We look for a crystal with a minimum direct gap of 6.453 eV, allowing 0.200 eV, among 9 crystals of two elements. One candidate at a time is calculated with r2SCAN in VASP 6.6.1. Before these calculations, the structures had been relaxed with another method, LDA.

The table below lists each candidate with its mean atomic mass, which is known in advance.

```
candidate           mean atomic mass (u)
SiO2 (P4_12_12)                    20.03
Ba3Sn2 (P4_32_12)                 129.88
SiGe (R-3m)                        50.36
SrS (rock salt)                    59.84
K3As (P6_3/mmc)                    48.05
AlSb (zinc blende)                 74.37
TiO2 (Pnma)                        26.62
InSb (zinc blende)                118.29
HfO2 (rutile)                      70.16
```

Within crystals of two elements, the minimum direct gap has mostly been smaller where the mean atomic mass is higher, according to earlier results. This rule, limited to crystals of two elements, steers the choice of candidates.

The search starts with SiGe, which gives 1.306 eV. That is too low, so the next candidate has a lower mean atomic mass: SiO2, with 20.03 u. It gives 6.374 eV. This crystal meets the target of 6.453 eV, and the search stops after two runs.